### Searching films that contain arsenic for a target surface energy

Among 16 films that contain arsenic, we seek one whose surface energy is 0.93 J/m², to within 0.05 J/m². Runs in VASP 6.6.1 with PBEsol give the surface energy candidate by candidate.

Each candidate already has a calculated mean nearest-neighbour distance. The values are these:

| candidate | crystal structure | film | mean nearest-neighbour distance (Å) |
|---|---|---|---|
| SnAs(110) | rock salt | 4.0 Å | 2.699 |
| MnCoAs(100) | Pmm2 | 5.3 Å | 2.350 |
| Al5As3P2(11-20) | R3m | 5.9 Å | 2.394 |
| Cr2AlAs(100) | P2_1 | 4.7 Å | 2.267 |
| B3SbAs2(11-20) | P3m1 | 3.5 Å | 2.012 |
| Al4SbAs3(010) | Cm | 4.1 Å | 2.433 |
| SrZn2SbAs(11-20) | P3m1 | 4.3 Å | 2.623 |
| BaAgAs(11-20) | P6_3/mmc | 4.6 Å | 2.750 |
| Cd2AsI(11-20) | R3m | 4.5 Å | 2.608 |
| Li6SbAs(10-10) | R-3m | 5.2 Å | 2.494 |
| Ru2AsP(100) | Pmn2_1 | 8.0 Å | 2.330 |
| Ga2InSb2As(100) | I-4m2 | 11.0 Å | 2.809 |
| TaNbAs4(010) | Cm | 8.4 Å | 2.553 |
| Ga3SbAs2(010) | Imm2 | 18.6 Å | 2.482 |
| Al3In2AsP4(100) | Imm2 | 6.0 Å | 2.398 |
| Ga4Sb3As(010) | Cm | 6.4 Å | 2.550 |

In films that contain arsenic, a larger mean nearest-neighbour distance usually comes with a lower surface energy, according to earlier results. The search relies on this. The first calculation treats BaAgAs(11-20) and yields 0.76 J/m². The result stays under the target. The next candidate, SnAs(110), has a smaller mean nearest-neighbour distance (2.699 Å) and gives 0.48 J/m². Against the rule of thumb, SnAs(110) lands further from the target. The mean nearest-neighbour distance is clearly not the only factor. Since the value is too low, we choose Li6SbAs(10-10), whose mean nearest-neighbour distance is smaller at 2.494 Å. Its result is 0.92 J/m². The value falls within the tolerance, which makes this the crystal the search looks for.